Search among crystals of three elements for a target net spin moment per atom

Among 14 crystals of three elements, the one with a net spin moment per atom of 0.28 μB, within 0.06 μB, is sought. The net spin moment per atom is calculated with optB88-vdW in VASP 6.6.1 for one candidate at a time. The geometries are those obtained from an earlier relaxation with PBE.

Values of density of states near the Fermi level from earlier calculations are given for each candidate in the following table.

```
candidate,DOS within 0.2 eV of the Fermi level (states/eV per atom)
VPbO3 (cubic perovskite),0.4
Fe2Co2N (P4/mmm),1.0
FeNi6Pt (P4/mmm),1.3
Co3AgW2 (R-3m),1.6
MnAl4Au (I422),0.4
CoNiCu (Fmm2),1.3
TaVGe2 (R-3m),1.1
Co3Ni4Ag (P2/m),1.3
MnAl4Ag (I4/mmm),0.4
Na2CuO2 (Immm),0.2
Nb3Cr3Ga2 (Pmm2),0.9
TaVSe4 (Cmmm),0.7
MnFe2Co (Imm2),1.1
Fe2NiAu (P2/m),0.9
```

Candidates are selected using a trend found in earlier results for crystals of three elements: those with a higher density of states near the Fermi level mostly have a larger net spin moment per atom.

The calculation of CoNiCu is carried out first and gives 0.70 μB.

A lower density of states near the Fermi level is sought in the next candidate because the last result lies above the target. This leads to Fe2Co2N, with 1.0 states/eV per atom, which gives 1.52 μB.

The result for Fe2Co2N moved away from the target, contrary to the rule of thumb, which shows that the density of states near the Fermi level is not the only factor. The search is continued. A lower density of states near the Fermi level is sought in the next candidate because the last result lies above the target. This leads to Na2CuO2, with 0.2 states/eV per atom, which gives 0.19 μB.

A higher density of states near the Fermi level is sought in the next candidate because the last result lies below the target. This leads to VPbO3, with 0.4 states/eV per atom, which gives 0.07 μB.

The calculation of VPbO3 does not follow the rule of thumb, as the result moved away from the target. Other factors besides the density of states near the Fermi level are thus involved, and the search continues. A higher density of states near the Fermi level is sought in the next candidate because the last result lies below the target. This leads to TaVSe4, with 0.7 states/eV per atom, which gives 0.29 μB.

This crystal is therefore accepted as the one looked for, and the search is concluded.